Take NiSi (Pmmn). Which thickness of a film with (110) faces gives it a work function of 5.10 eV, to within 0.01 eV? We'll find out by running LDA in CP2K. We can't pick any setting we like. We can run at 4.4, 6.6, 8.8 and 11 Å, and only there.

Let's begin at 11 Å. We get 4.89 eV. Too low at the extreme setting. So we can drop that end and look only the other way. 6.6 Å is next. The result is 4.97 eV. The value moved toward the target but stopped short. So we try 4.4 Å, further along. It gives 5.10 eV. That is within the tolerance. We stop here.